### Which of the crystals that contain antimony has the wanted volume per atom

The volume per atom is to be 27.72 Å³, within 0.20 Å³, for one of 9 crystals that contain antimony. Candidates are calculated singly with LDA, using CP2K. Each candidate's mean atomic mass is already available and is listed here.

| candidate | mean atomic mass (u) |
|---|---|
| AlGa2In3Sb6 (P31m) | 103.5 |
| GaInSb2 (F-43m) | 107.0 |
| AlGa2In3Sb4P2 (C2) | 88.3 |
| Ga2In2SbAs3 (Amm2) | 89.5 |
| Al4SbAsN2 (P3m1) | 41.6 |
| Bi3Sb (Pm) | 187.2 |
| InSbTe3 (R3m) | 123.9 |
| Sb2PI2Cl (Pmc2_1) | 94.0 |
| Ge3Sb4 (P31c) | 100.7 |

Earlier results suggest that, for crystals that contain antimony, a higher mean atomic mass usually comes with a larger volume per atom, so we choose accordingly.

1. We begin with InSbTe3, which gives 30.40 Å³.
2. Too high, so AlGa2In3Sb6 is tried next, with its lower mean atomic mass of 103.5 u. Result: 30.83 Å³.
3. For AlGa2In3Sb6 the value moved the wrong way, so the mean atomic mass is clearly not the only factor. The search carries on. Since the value exceeds the target, we choose a lower mean atomic mass: AlGa2In3Sb4P2 (88.3 u), which gives 27.72 Å³.

We have found the crystal matching 27.72 Å³, after three runs.